The task is to pick, from 10 films with (110) faces that contain strontium, a crystal whose surface energy is 0.4 J/m², within 0.1 J/m². The surface energy is computed with PBEsol in VASP 6.6.1, one candidate after another. The mean nearest-neighbour distance values below come from earlier calculations, one for each candidate.

```
candidate       crystal structure    film  mean nearest-neighbour distance (Å)
SrCd(110)               CsCl type  16.9 Å                                 3.37
BaSrO2(110)                P4/mmm  10.7 Å                                 2.53
SrB6(110)                   Pm-3m   8.9 Å                                 1.87
SrCaN(110)                   P2/m   9.5 Å                                 2.39
SrLi4N2(110)             I4_1/amd   4.0 Å                                 1.99
SrPd2BiP(110)                I4mm   6.6 Å                                 2.56
SrPdPtAs2(110)             P4/nmm   8.9 Å                                 2.61
Sr2InPO6(110)               Fm-3m  10.9 Å                                 1.93
Sr(110)                       bcc  13.2 Å                                 3.97
SrS(110)                rock salt   8.5 Å                                 2.86
```

To choose the next candidate, it helps that for films with (110) faces that contain strontium a larger mean nearest-neighbour distance has mostly gone with a lower surface energy in earlier results.

Starting with SrLi4N2(110), the calculated surface energy is 1.4 J/m². The value is above the target. A crystal with a larger mean nearest-neighbour distance is needed, so I took SrS(110) (mean nearest-neighbour distance of 2.86 Å), and it gives 0.9 J/m². The linear estimate from the last two results is a mean nearest-neighbour distance of roughly 3.73 Å. Sr(110), with 3.97 Å, is the closest of those left, and its result is 0.4 J/m². That is within tolerance, so this crystal is the answer to the search.